Worked problem: a target density among crystals of four elements

Using PBE in VASP 6.6.1, candidates among 12 crystals of four elements are calculated one by one until one has a density within 0.20 g/cm³ of 4.63 g/cm³.

Known in advance is the mean atomic mass of every candidate:

```
candidate            mean atomic mass (u)
NaLiNb2O6 (Cmmm)                     31.2
Cd4Hg2SeS5 (P3m1)                    90.8
Ta4GaTe4Se4 (F-43m)                 124.6
Li2NbVO6 (R-3)                       25.4
MgZnGe2O6 (C2/c)                     33.1
Mg2TiGeS6 (R3)                       36.1
Y4CdAs4S (R3m)                       80.0
HfTaCN (Pmm2)                        96.4
Sr2MnCrO6 (P4/mmm)                   37.8
Al4InBN6 (P3m1)                      26.5
CdPbTeSe (R3m)                      131.5
Ag3TeS3Cl (R3m)                      72.9
```

Since earlier results for crystals of four elements mostly pair a higher mean atomic mass with a higher density, this trend directs the search. For Li2NbVO6, the first candidate, the calculation gives 4.17 g/cm³. To bring the value up, NaLiNb2O6 is taken next, since its mean atomic mass is higher (31.2 u). The result is 4.36 g/cm³. The result lies below the target, so Mg2TiGeS6, whose mean atomic mass is higher at 36.1 u, is tried. It gives 3.07 g/cm³. With Mg2TiGeS6, the result moved away from the target, which the rule of thumb did not predict. Mean atomic mass is not everything, and the search continues. Since the value is too low, the search moves to a higher mean atomic mass. The choice is Ag3TeS3Cl (72.9 u), which gives 4.69 g/cm³. Match found. The search is complete after four runs.